This section looks for the biaxial strain in the (001) plane at which the volume per atom of CoSi2 (fluorite) comes to 12.55 Å³ (to within 0.03 Å³). The calculations use PBE in CP2K. Runs are possible at -3, -1.5, 0, +1.5 and +3 % and at no other settings.

The first run, at +3 %, gives 13.13 Å³.

As things stand the result is too high. We know that stretching a crystal usually gives it more volume, and this points towards 0 %. That setting gives 12.79 Å³.

Drawing a straight line through the last two results, we expect the target at about -2.1 %. The nearest setting we can use is -1.5 %. It gives 12.66 Å³.

From the last two runs, a linear estimate places the target near -2.8 %. The run at -3 %, the nearest available, yields 12.54 Å³.

The value lies inside the tolerance, so the search finishes with four runs.

All of the runs set out above are collected in the following table, in the order in which they were made.

| strain (%) | volume per atom (Å³) |
|---|---|
| 3 | 13.13 |
| 0 | 12.79 |
| -1.5 | 12.66 |
| -3 | 12.54 |